Using VASP 6.6.1 with LDA, we go through 9 films with (110) faces, one at a time, to find a minimum direct gap of 3.44 eV within 0.10 eV.

Earlier calculations give the mean nearest-neighbour distance of each candidate, listed below.

| candidate | crystal structure | film | mean nearest-neighbour distance (Å) |
|---|---|---|---|
| SiO2(110) | rutile | 8.8 Å | 1.73 |
| SnSeS(110) | I4_1md | 10.6 Å | 2.56 |
| SrO(110) | rock salt | 7.2 Å | 2.35 |
| InSb(110) | zinc blende | 4.6 Å | 2.76 |
| In5Bi2Sb3(110) | – | 11 Å, Bi at the surface | 2.80 |
| ZrHfO4(110) | I4_1/a | 5.3 Å | 2.05 |
| CsTl2Cl3(110) | – | 8 Å, Tl at the surface | 3.26 |
| Ta2O5(110) | Cmmm | 7.3 Å | 1.88 |
| Sc2Si2O7(110) | C2/m | 5.0 Å | 1.70 |

In earlier results for films with (110) faces, mean nearest-neighbour distance and minimum direct gap mostly move in opposite directions: a larger mean nearest-neighbour distance tends to mean a smaller minimum direct gap. First up is In5Bi2Sb3(110). Its minimum direct gap is 0.46 eV. Since the result is below the target, we pick a crystal with a smaller mean nearest-neighbour distance, namely Sc2Si2O7(110) (1.70 Å). It gives 3.70 eV. Drawing a straight line through the two latest results suggests a mean nearest-neighbour distance of about 1.79 Å. The closest remaining candidate is SiO2(110) (1.73 Å), which gives 3.53 eV. SiO2(110) meets the target with 3.53 eV, after three runs.